For WMoTe2S2 (P-6m2), which pressure gives a lattice parameter c of 12.876 Å, within 0.050 Å? Each run is a PBE+D3(BJ) calculation in VASP. The set of possible settings is fixed. It consists of 0, 2, 4 and 6 GPa.

The first run is at 0 GPa. It gives 12.982 Å. Because pressure usually shortens the lattice parameters and the current value is too high, the next setting to try is 4 GPa. This yields 12.531 Å.

The target lies between the results at 0 GPa and 4 GPa. The next run is at 2 GPa, between them. It gives 12.713 Å. The search ends without a match. The target 12.876 Å falls between the results for 0 GPa and 2 GPa, two neighbouring settings. Neither lies within the tolerance. 0 GPa comes closest, at 12.982 Å. Linear interpolation puts the target near 0.8 GPa.